I want to know at which pressure the band gap of Al2AsP (R3m) reaches 1.22 eV, within 0.01 eV. I answer this with LDA calculations in FLEUR. Before these calculations I relaxed the structures with PBE. The available runs cover 0, 2, 4 and 8 GPa and nothing in between.

I start at 0 GPa and get 1.31 eV. My first run used a setting at one end of the available range, and the value came out too high. That left only the settings on one side. I ran 2 GPa next, and it gave 1.26 eV. The linear estimate from the last two points is 3.6 GPa. I take 4 GPa as the nearest available setting. It gives 1.22 eV. This lies close enough to the target of 1.22 eV, and I stopped after three runs.